Among 10 crystals of space group Cm that contain nitrogen, we seek one with a mean nearest-neighbour distance of 2.0785 Å, allowing a deviation of 0.0060 Å. Each candidate is calculated separately with PBEsol, using VASP 6.6.1. Before any calculation of the target property, the mean atomic mass of every candidate was already available, as listed below.

```
candidate,mean atomic mass (u)
TiNbMo2N4,48.6
GaSb2N3,59.2
AlIn2AsN2,59.9
GaIn2As2N,77.2
AlGa3InN5,42.1
YAl3B2N6,23.0
AlGa2P2N,40.4
Al2In4PN5,51.2
AlGaInSbN2,60.2
ZrHfN2O,62.7
```

Among crystals of space group Cm that contain nitrogen, earlier results indicate that a higher mean atomic mass mostly goes with a larger mean nearest-neighbour distance, so the search was steered by the mean atomic mass of each candidate.

A first calculation, for AlGa3InN5, returns 2.0459 Å. Since the value lies below the target, the search moves to a higher mean atomic mass and takes TiNbMo2N4 (48.6 u), which yields 2.0800 Å. This crystal is therefore the one the search was looking for, found after two runs.